Which of 9 films that contain phosphorus has a work function of 5.97 eV, to within 0.04 eV? Each candidate is calculated in turn with PBEsol in VASP 6.6.1. For reference, the table below lists the mean nearest-neighbour distance of every candidate from previous calculations.

| candidate | crystal structure | film | mean nearest-neighbour distance (Å) |
|---|---|---|---|
| TaP2(100) | C2/m | 3.9 Å | 2.3099 |
| TaNbP4(010) | Cm | 6.5 Å | 2.3765 |
| AlIn2P3(10-10) | P-3m1 | 6.5 Å | 2.5312 |
| BP(110) | zinc blende | 4.8 Å | 1.9214 |
| Ca3Ag3AsP2(10-10) | P-62m | 18.1 Å | 2.7025 |
| CeRh2P2(100) | P4/nmm | 8.2 Å | 2.4363 |
| NiP2(001) | C2/c | 14.5 Å | 2.1704 |
| LiGaAgPTe(110) | – | 10 Å, Ag at the surface | 2.5217 |
| Co2P(010) | Pnma | 5.2 Å | 2.1806 |

For films that contain phosphorus, previous results suggest that the work function is mostly smaller when the mean nearest-neighbour distance is larger, and the candidates are chosen with this in mind.

The first calculation, for Ca3Ag3AsP2(10-10), gives a work function of 2.39 eV. Since this lies below the target, the next candidate is BP(110), with a smaller mean nearest-neighbour distance of 1.9214 Å. It gives 5.95 eV. This is the crystal being sought, so the search ends here.